### Search over biaxial strain in the (0001) plane for a target mean nearest-neighbour distance of Hg2SeS (P3m1)

Runs with LDA in SIESTA were carried out on Hg2SeS (P3m1) to find the biaxial strain in the (0001) plane that gives a mean nearest-neighbour distance of 2.5449 Å, within 0.0020 Å. For this question, results can be obtained at -2.4, -1.2, 0, +1.2 and +2.4 % only.

A first run was made at 0 %, giving 2.5559 Å.

With the value so far being too high, the search is moved towards -1.2 %, because stretching a crystal usually moves its atoms apart. This run gives 2.5455 Å. The value is accepted, since it falls within the tolerance of the target. The search ends after two runs.